# Which biaxial strain in the (010) plane gives TiNi (P2_1/m) the volume per atom we want?

At which biaxial strain in the (010) plane does the volume per atom of TiNi (P2_1/m) reach 13.13 Å³, within 0.03 Å³? I answer this with r2SCAN calculations in the unnamed code. I can only run the calculations at -4.5, -3, -1.5 and 0 %, so the answer must be picked from these settings.

My first run, at 0 %, gives 13.51 Å³. With the value too high, I look at what we know: stretching a crystal usually gives it more volume. This points me to -3 %, and that run gives 13.13 Å³. This is within the tolerance of the target, so I stop here after two runs.